The aim is the biaxial strain in the (0001) plane that brings the mean nearest-neighbour distance of GaIn6Sb7 (R3m) to 2.8205 Å, within 0.0020 Å. Calculations with PBE in the unnamed code answer this. Runs exist for -1.6, -0.8, 0, +0.8 and +1.6 % and for no other setting.

The calculation at −1.6 % comes first and gives 2.8092 Å. The value so far is too low. Since stretching a crystal usually moves its atoms apart, the next setting is 0 %, which gives 2.8325 Å. A linear estimate from the last two runs puts the target at about −0.82 %. The nearest setting available is −0.8 %, which gives 2.8206 Å. The result matches the target of 2.8205 Å within tolerance, and no further runs are needed.